The question here is at which pressure the volume per atom of LaTaSi2O8 (I-4m2) reaches 11.56 Å³, within 0.02 Å³. It is answered with SevenNet-0+D3(BJ) calculations in SevenNet. Calculations for this entry are available only at 0, 2.5, 5 and 7.5 GPa.

Starting at 0 GPa, the calculation gives 11.86 Å³.

So far the result is too high. It is known that pressure lowers the volume per atom, so 5 GPa is the natural next step, and it gives 11.57 Å³.

This result lies within the tolerance, and the search ends.